### Which biaxial strain in the (001) plane gives AlB2PN2 (I-4m2) the wanted minimum direct gap

The aim was to find the biaxial strain in the (001) plane at which the minimum direct gap of AlB2PN2 (I-4m2) reached 1.19 eV, within 0.01 eV. Calculations with PBEsol in Quantum ESPRESSO were used. Runs were possible only at -2.4, -1.2, 0, +1.2 and +2.4 %.

Run 1 was made at 0 % and gave 1.10 eV.

One run below the target left the direction open, so the next was made at -1.2 %. It gave 1.05 eV.

A straight line through the two latest runs gave about +2.2 % for the target, so the next run was at +2.4 %, the closest available. It gave 1.19 eV.

That met the target of 1.19 eV within the tolerance, which closed the search.